Here is how I searched 9 crystals that contain magnesium for a maximum zone-centre phonon frequency without LO shift of 261.32 cm⁻¹, to within 10.00 cm⁻¹. Each candidate was calculated separately with MACE-MPA-0 in MACE 0.3.16.

The table below lists the mean nearest-neighbour distance of each candidate, which I took from earlier calculations.

```json
[
  {"candidate": "MgScSe2I (I-4m2)", "mean nearest-neighbour distance (Å)": 2.693},
  {"candidate": "MgIn3 (Cu3Au type)", "mean nearest-neighbour distance (Å)": 3.288},
  {"candidate": "MgZnPb6Se8 (P2/m)", "mean nearest-neighbour distance (Å)": 2.974},
  {"candidate": "Ca2MgS3 (Immm)", "mean nearest-neighbour distance (Å)": 2.724},
  {"candidate": "MgZn2CdS4 (P3m1)", "mean nearest-neighbour distance (Å)": 2.407},
  {"candidate": "Mg2CdCu3O6 (R32)", "mean nearest-neighbour distance (Å)": 2.039},
  {"candidate": "NaMgHBr2 (Pmmm)", "mean nearest-neighbour distance (Å)": 2.497},
  {"candidate": "MgReBiSb (I4/mmm)", "mean nearest-neighbour distance (Å)": 2.928},
  {"candidate": "MgZn3S4 (P3m1)", "mean nearest-neighbour distance (Å)": 2.369}
]
```

The choice was guided by earlier results on crystals that contain magnesium: those with a larger mean nearest-neighbour distance mostly have a lower maximum zone-centre phonon frequency without LO shift.

First up was MgReBiSb, at 217.99 cm⁻¹. That was too low. I tried MgScSe2I next, with a mean nearest-neighbour distance of 2.693 Å, which is smaller, and found 276.68 cm⁻¹. A straight line through the last two results puts the target at a mean nearest-neighbour distance of about 2.755 Å. Of the crystals left, Ca2MgS3 comes nearest (2.724 Å), and it gave 258.63 cm⁻¹. So this one fits, and I did not need to look further.